Goal: find the pressure at which the volume per atom of Hf2WSiO8 (Pm) reaches 10.87 Å³, within 0.01 Å³. Calculations with PBEsol in VASP. The available settings are 0, 1.5, 3 and 4.5 GPa, and no others can be run.

Run 1: 0 GPa, result 10.94 Å³. Current result: too high. Because pressure lowers the volume per atom, 1.5 GPa is the setting to try next. The run gives 10.87 Å³. That meets the target of 10.87 Å³ within tolerance. Search closed after two runs.